# Crystals of space group P3m1 screened by minimum direct gap

Here we search 10 crystals of space group P3m1 for a minimum direct gap of 1.58 eV. The tolerance is 0.04 eV. We calculate one candidate after the other with mBJ in VASP 6.6.1. The geometry of each crystal was relaxed earlier, using PBEsol. Here is the mean atomic mass of each candidate. These values are already known.

| candidate | mean atomic mass (u) |
|---|---|
| Cd4Te2SeS | 102.0 |
| YScGaN3 | 40.9 |
| SiGeSn4O8 | 50.3 |
| GaIn3N4 | 58.8 |
| ZnSnTeSe | 97.7 |
| Y3GaN4 | 49.1 |
| In2AsP | 83.9 |
| Pb2TeSe | 155.2 |
| Cd4HgS5 | 81.1 |
| MgZn2TeSe2 | 73.4 |

Earlier results for crystals of space group P3m1 link the two properties the opposite way: a higher mean atomic mass mostly comes with a smaller minimum direct gap. This holds for crystals of space group P3m1, and we use it to guide the choice.

We begin with Pb2TeSe and get 1.34 eV. Too low. The next candidate should have a lower mean atomic mass. We choose ZnSnTeSe, whose mean atomic mass is 97.7 u, and get 1.59 eV. That is close enough to 1.58 eV. This crystal is the one we wanted.